# The volume per atom of TaInSe4 (P-6m2) as the pressure is varied

At which pressure does the volume per atom of TaInSe4 (P-6m2) come to 22.53 Å³, within 0.06 Å³? We answered this with r2SCAN+D3(BJ) calculations in VASP 6.6.1. Only 0, 0.5, 1 and 2 GPa are available as settings for the runs.

The run at 0 GPa gives 23.71 Å³. The current result is too high. Because pressure lowers the volume per atom, the search moved to 1 GPa, which gave 23.04 Å³. The linear estimate is 1.76 GPa. The nearest setting we can use is 2 GPa. It gives 22.51 Å³. This lies within the tolerance, which ends the search after three runs.

We list the runs in the table below. They appear in the order in which they were made.

```
pressure (GPa)  volume per atom (Å³)
0                              23.71
1                              23.04
2                              22.51
```